# Tuning the strain normal to the plane of TiSi2C3 (P3m1) by biaxial strain in the (0001) plane

This entry seeks the biaxial strain in the (0001) plane at which TiSi2C3 (P3m1) has a strain normal to the plane of 0.564 %. A deviation of 0.060 % is accepted. The runs use PET-OMat-S in UPET. The permitted settings are -1.5, -0.75, +0.75 and +1.5 %. Runs at other settings are not possible.

At +1.5 % the result is -0.620 %. The result up to now is too low. The relevant fact is that a crystal that is stretched in a plane usually gets thinner across it. This points toward +0.75 %. At +0.75 % the value is -0.306 %.

Drawing a straight line through the last two results gives about -1.33 %. The closest setting available is -1.5 %. It yields 0.565 %. The result matches the target of 0.564 % within the tolerance. The search stops after three runs.